The runs below search for the strain along [0001] under uniaxial stress that gives ZrHfMo4N6 (P-3m1) a volume per atom of 10.329 Å³, allowing 0.006 Å³ either way. They were done with PBEsol in VASP. Within this data set, results can only be looked up at -3, -2, -1 and 0 %.

The search starts at 0 %, where the result is 10.410 Å³.

We know that stretching a crystal usually gives it more volume. With the value so far too high, the next run is placed at -2 %. It gives 10.326 Å³.

This is within the tolerance, and the search ends after two runs.